Task: find the share of Te replaced by Se at which AlAgTe2 (I-42d) has a lattice parameter a of 6.012 Å (tolerance 0.020 Å). Calculations are run with PBEsol in GPAW 26.7.0. Runs are possible only at the following settings: 0, 50, 75 and 100 %.

A first run at 0 % gives 6.273 Å. 50 % was chosen next, because the first run, made at one end of the range, had given a value that was too high and left settings on only one side. It gave 6.108 Å. The last two runs, joined by a straight line, put the target near 79 %. At 75 %, the nearest available setting, 6.005 Å is obtained. The value is within the tolerance, and the search was stopped here, after three runs.